We have 12 elemental crystals. We want one with an elastic constant C11 of 106 GPa, give or take 4 GPa. Each candidate is calculated separately with PBE+D3(BJ) in CP2K.

Here is the mean nearest-neighbour distance of each candidate. We know these from earlier calculations.

| candidate | structure | mean nearest-neighbour distance (Å) |
|---|---|---|
| C | diamond | 1.54 |
| Mg | bcc | 3.08 |
| Te | P3_221 | 2.94 |
| Se | P3_121 | 2.47 |
| Sn | fcc | 3.38 |
| Na | bcc | 3.56 |
| Ge | diamond | 2.47 |
| Sn | diamond | 2.86 |
| Se | P3_221 | 2.46 |
| Sn | I4/mmm | 3.30 |
| Ag | bcc | 2.80 |
| Ba | bcc | 4.31 |

Earlier results for elemental crystals show a trend. Those with a larger mean nearest-neighbour distance mostly have a lower elastic constant C11. We use this to guide the choice.

We start with Sn (fcc). The result is 52 GPa. We fell short. So we pick Sn (I4/mmm), which has a smaller mean nearest-neighbour distance of 3.30 Å. The result is 55 GPa. The value is below the target. Next comes a crystal with a smaller mean nearest-neighbour distance: Mg, at 3.08 Å. Its result is 29 GPa. That is a step back. Mg moved away from the target, against the trend. So the mean nearest-neighbour distance alone does not decide it. We fell short. So we pick Te, which has a smaller mean nearest-neighbour distance of 2.94 Å. The result is 57 GPa. Too low. We move to Ag, whose mean nearest-neighbour distance is smaller at 2.80 Å. That gives 104 GPa. That result falls inside the tolerance. The search ends here with this crystal, after five runs.